The objective was a mean nearest-neighbour distance of 2.204 Å (tolerance 0.001 Å) for ZrMoN2 (P-6m2), adjusted through the biaxial strain in the (0001) plane. Runs were done in VASP with PBE. Runs were possible only at -1.5, -0.75, 0, +0.75 and +1.5 %.

Run one was done at -1.5 % and gave 2.197 Å. Because stretching a crystal usually moves its atoms apart, and because the value so far was too low, the search continued with 0 %. This run gave 2.211 Å. A straight line through the last two runs reached the target at about -0.75 %. The nearest available setting was -0.75 %, which gave 2.204 Å. The result met the target of 2.204 Å within the tolerance, so no further runs were made.